### Finding the biaxial strain in the (0001) plane that brings MgGaInO4 (R3m) to a chosen volume per atom

We look for the biaxial strain in the (0001) plane that brings the volume per atom of MgGaInO4 (R3m) to 11.839 Å³, within 0.020 Å³, using revTPSS calculations in VASP. We can compute the crystal only at -1.6, -0.8, 0, +0.8 and +1.6 %.

Starting at +0.8 %, we get 11.950 Å³. The current value is too high. It is known that stretching a crystal usually gives it more volume, so the search shifts to 0 % and finds 11.851 Å³. This result lies close enough to the target of 11.839 Å³, and the search ends after two runs.